Which of 11 crystals that contain gallium has a minimum direct gap of 2.0 eV, within 0.1 eV? We calculate the minimum direct gap one candidate at a time with PBEsol in FLEUR. All crystals entered the calculations in structures previously relaxed with r2SCAN. We start from the mean atomic mass of each candidate, already available and shown below.

<table>
<tr><th>candidate</th><th>structure</th><th>mean atomic mass (u)</th></tr>
<tr><td>Al2GaP3</td><td>P3m1</td><td>36.1</td></tr>
<tr><td>GaIn3Te2Se2</td><td>C2</td><td>103.4</td></tr>
<tr><td>GaAl3N4</td><td>Cm</td><td>25.8</td></tr>
<tr><td>ScGaN2</td><td>R-3m</td><td>35.7</td></tr>
<tr><td>LiGaTe2</td><td>I-42d</td><td>83.0</td></tr>
<tr><td>GaBN2</td><td>P-4m2</td><td>27.1</td></tr>
<tr><td>LiGaC</td><td>half-Heusler</td><td>29.6</td></tr>
<tr><td>ZrGaAu</td><td>half-Heusler</td><td>119.3</td></tr>
<tr><td>AlGaAsP</td><td>R3m</td><td>50.7</td></tr>
<tr><td>YGa5N6</td><td>P-3m1</td><td>43.5</td></tr>
<tr><td>GaGe2SbTe5</td><td>Cm</td><td>108.3</td></tr>
</table>

Candidates are chosen using a trend seen in earlier results for crystals that contain gallium. Those with a higher mean atomic mass mostly show a smaller minimum direct gap.

First, AlGaAsP: the result is 1.2 eV. Since the value is below the target, we turn to GaAl3N4, with a lower mean atomic mass of 25.8 u. It returns 3.5 eV. From the last two results, a linear estimate points to a mean atomic mass of roughly 42.0 u. Among those left, YGa5N6 is closest with 43.5 u. It returns 0.8 eV. A linear estimate from the last two results gives a mean atomic mass of about 35.6 u. The closest remaining candidate is ScGaN2, at 35.7 u, which yields 2.8 eV. Linear estimate from the last two results: a mean atomic mass of about 38.8 u. The nearest remaining candidate, Al2GaP3 at 36.1 u, gives 2.0 eV. The result is close enough to 2.0 eV, and this crystal completes the search.